Here is the question. At which biaxial strain in the (001) plane does the density of Ba3GeO5 (I4/mcm) reach 5.745 g/cm³, within 0.004 g/cm³? We answer it with PET-OMat-S calculations in UPET. Nothing between the listed points is computed. The available settings are 0, +0.5, +1 and +1.5 %.

Start with +1 %. The value comes out at 5.714 g/cm³. The value came out too low. What we know is that stretching a crystal usually lowers its density. So 0 % is the sensible next step. It gives 5.772 g/cm³. From a straight line through the last two runs, the target sits at roughly +0.47 %. Running at +0.5 %, the closest option, gives 5.743 g/cm³. That is close enough to the target. The search took three runs.